We seek the pressure at which the volume per atom of AlAgS2 (I-42d) equals 21.05 Å³ to within 0.04 Å³. The calculations use vdW-DF-cx as implemented in SIESTA. Runs are limited to 0, 1, 2 and 3 GPa, and no intermediate settings are available.

We begin at 0 GPa, which gives 21.34 Å³. So far the value is too high. It is known that pressure lowers the volume per atom. The search therefore moves to 1 GPa, which gives 21.03 Å³. This agrees with the target of 21.05 Å³ within the tolerance, and the search ends after two runs. The interpolated setting for exactly 21.05 Å³ is about 0.94 GPa.